Question: which of 8 crystals of space group C2/m reaches a minimum direct gap of 4.879 eV, within 0.200 eV? I compute candidates one by one using revTPSS in VASP. The geometries come from an earlier relaxation with PBE. The mean atomic mass is already known for each candidate, as listed below.

```
candidate  mean atomic mass (u)
RbAuBr3                   104.4
NaAg4I5                   108.9
RbKLa2Te4                 114.1
InCu7O4                    52.0
YAlSi2O7                   25.8
Lu2Si2O7                   47.1
In2Si2O7                   36.2
Cu7AgO4                    51.4
```

I rely on a trend from earlier results for crystals of space group C2/m: those whose mean atomic mass is higher mostly have a minimum direct gap that is smaller.

First, Cu7AgO4: 0.441 eV.

Too low. I pick YAlSi2O7, with a lower mean atomic mass of 25.8 u, and get 4.941 eV.

The result is close enough to 4.879 eV. I take this crystal as the answer.